Sought here is the pressure that gives LiZnP (half-Heusler) a longitudinal speed of sound of 7.0 km/s within 0.1 km/s. The values come from PBEsol in Quantum ESPRESSO 7.5. Sampling is restricted to 0, 3, 6 and 12 GPa, with nothing in between.

With 3 GPa as the starting point, the value is 6.5 km/s. With the value below target and no direction yet known, a run at 0 GPa follows and yields 6.2 km/s. Drawing a straight line through the last two points puts the target near 8.0 GPa, so 6 GPa comes next and gives 6.7 km/s. Following a straight line through the last two runs leads to about 9.6 GPa. At 12 GPa, nearest to that, the result is 7.0 km/s. This falls within the tolerance, so the search for 7.0 km/s ends with four runs.